I need the strain along [100] under uniaxial stress at which Ta2WMoP4 (Pmm2) has a volume per atom of 14.85 Å³, with a tolerance of 0.01 Å³. To find it I ran PBEsol calculations in VASP at several settings. I can run the calculation at -1, -0.5, 0, +0.5 and +1 % and at no other setting.

Starting point: 0 %, with a result of 14.82 Å³. The value so far is too low. Since stretching a crystal usually gives it more volume, I moved to +0.5 %, which gave 14.85 Å³. This is close enough to the target of 14.85 Å³, and the search ends after two runs.